The question addressed here is which biaxial strain in the (0001) plane gives Cd4TeSe2S (P3m1) a strain normal to the plane of -1.400 %, to within 0.300 %. Runs are carried out with PET-MAD-S 1.6 in UPET. Calculations can be run only at the following settings: -3, -1.5, +1.5 and +3 %.

The search begins at -3 %, where the value is 2.670 %.

The value so far is too high. Since a crystal that is stretched in a plane usually gets thinner across it, the next setting lies on the side this indicates, and -1.5 % gives 1.331 %.

The last two points, joined by a straight line, meet the target at around +1.6 %. Taking the nearest available setting, +1.5 %, the result is -1.336 %.

The result is within tolerance, which concludes the search.